**A search over strain along [0001] under uniaxial stress for a target density of Ru4Si3Ge (R3)**

We determine the strain along [0001] under uniaxial stress for which the density of Ru4Si3Ge (R3) equals 8.71 g/cm³ within 0.01 g/cm³, and we do so by running PBEsol calculations in VASP. Only the settings -2.4, -1.2, 0, +1.2 and +2.4 % are open to us for calculations.

We start at 0 % and obtain 8.82 g/cm³. The current value is too high, and stretching a crystal usually lowers its density. The next setting is therefore +1.2 %. It returns 8.77 g/cm³. Drawing a straight line through the last two results, we place the target at about +2.6 %. At +2.4 %, the nearest setting we can use, the result is 8.71 g/cm³. This meets the target of 8.71 g/cm³ within the tolerance, and the search finishes after three runs.